### Which of the indium-doped crystals that contain molybdenum has the wanted change in volume per atom

Using PET-OMAD-S in UPET, we calculate the change in volume per atom of 9 indium-doped crystals that contain molybdenum one at a time until one lies within 0.07 % of 0.84 %. Previous calculations provide the distance to the site's neighbours of each candidate. The table lists them.

\begin{tabular}{lrrr}
\hline
candidate & crystal structure & defect & mean distance to neighbours (Å) \\
\hline
MoSiC2 & R3m & In-doped, cell of 28 atoms & 2.18 \\
Mo & bcc & In-doped, cell of 32 atoms & 2.79 \\
MoC & NiAs type & In-doped, cell of 36 atoms & 2.31 \\
MoN & P6\_3/mmc & In-doped, cell of 32 atoms & 2.32 \\
TlMo3Se3 & P6\_3/m & In-doped, cell of 28 atoms & 3.46 \\
MgMoN2 & P6\_3/mmc & In-doped, cell of 32 atoms & 2.21 \\
TiMoN2 & P-6 & In-doped, cell of 36 atoms & 2.22 \\
NbMoN2 & P-6m2 & In-doped, cell of 36 atoms & 2.26 \\
W2MoSi6 & Fmmm & In-doped, cell of 27 atoms & 2.69 \\
\hline
\end{tabular}

The search is guided by earlier results for indium-doped crystals that contain molybdenum: where the distance to the site's neighbours is larger, the change in volume per atom is mostly smaller.

Starting with In-doped NbMoN2, we get 1.30 %. Since the value is above the target, the next choice is In-doped MoC, whose distance to the site's neighbours is larger at 2.31 Å. The result is 1.56 %. Against expectation, In-doped MoC moved the result away from the target. The distance to the site's neighbours alone does not decide, and the search continues. Since the value is above the target, the next choice is In-doped Mo, whose distance to the site's neighbours is larger at 2.79 Å. The result is 0.79 %. In-doped Mo reaches 0.79 %, close enough to 0.84 %, after three runs.